**Searching arsenic-doped crystals that contain carbon for a target substitution energy**

The search covers 11 arsenic-doped crystals that contain carbon. The goal is a substitution energy within 0.30 eV of -1.94 eV, computed with PBEsol in Quantum ESPRESSO for one candidate after another.

From earlier calculations, the candidates have the following distances to the site's neighbours:

| candidate | crystal structure | defect | mean distance to neighbours (Å) |
|---|---|---|---|
| In4CN3 | Pm-3m | As-doped, cell of 32 atoms | 2.554 |
| Li2Fe2CS | P4mm | As-doped, cell of 24 atoms | 2.314 |
| SiC | P6_3mc | As-doped, cell of 32 atoms | 1.945 |
| Hf4CN2 | I-4m2 | As-doped, cell of 35 atoms | 2.482 |
| NbWSiC | Pmm2 | As-doped, cell of 32 atoms | 2.813 |
| Si5C | I-4m2 | As-doped, cell of 30 atoms | 2.503 |
| Ba2Ag2CS | P-6m2 | As-doped, cell of 24 atoms | 2.754 |
| C | P6_3/mmc | As-doped, cell of 48 atoms | 1.795 |
| Si3Ge2C | P3m1 | As-doped, cell of 24 atoms | 2.361 |
| Si3GeC4 | P3m1 | As-doped, cell of 32 atoms | 2.239 |
| SnGeSiC | P3m1 | As-doped, cell of 36 atoms | 2.174 |

In earlier results on arsenic-doped crystals that contain carbon, the substitution energy was mostly lower for those with a larger distance to the site's neighbours. This trend guides the choice.

We begin with As-doped Li2Fe2CS. Its substitution energy comes out as -1.42 eV. The result lies above the target. A crystal with a larger distance to the site's neighbours comes next, As-doped Si3Ge2C (2.361 Å), and gives -0.10 eV. The result for As-doped Si3Ge2C moved away from the target, against the rule of thumb, so the distance to the site's neighbours is not all that counts. The search continues. Since the value exceeds the target, we pick As-doped Si5C, with a larger distance to the site's neighbours of 2.503 Å. Its result is -1.89 eV. With this result, the crystal fits the target of -1.94 eV, and no further candidates are needed. The search took three runs.